Choosing the strain along [110] under uniaxial stress that gives GdCo4B4 (P4_2/nmc) a wanted density

Here the task is to find which strain along [110] under uniaxial stress gives GdCo4B4 (P4_2/nmc) a density of 8.27 g/cm³, within 0.01 g/cm³, and PBE calculations in VASP do the work. Now, runs can be done at -1.2, 0, +1.2 and +2.4 %, but not at any other setting.

First we try +2.4 %. That gives 8.12 g/cm³. What we have so far is too low. Physics helps here: stretching a crystal usually lowers its density. Following that, the next setting is +1.2 %, and it gives 8.17 g/cm³.

The linear estimate from the last two runs is about −1.2 %. We take −1.2 %, as close as we can get, which gives 8.27 g/cm³. So we have hit the target of 8.27 g/cm³ within the tolerance, and it took three runs in total.